# Setting biaxial strain in the (0001) plane for a target density in NbWTe2Se2 (P3m1)

The question is at which biaxial strain in the (0001) plane the density of NbWTe2Se2 (P3m1) reaches 7.87 g/cm³, within 0.01 g/cm³. Calculations with r2SCAN+rVV10 in VASP 6.6.1 answer it. Only the settings -0.5, 0, +0.5 and +1 % are available for runs.

At 0 % the result is 7.94 g/cm³.

The result up to now is too high. The relevant fact is that stretching a crystal usually lowers its density. This points toward +1 %. At +1 % the value is 7.82 g/cm³.

A straight line through the two latest points reaches the target at roughly +0.58 %. The setting +0.5 % comes closest. The run there gives 7.88 g/cm³.

This lies within the tolerance, and the search ends.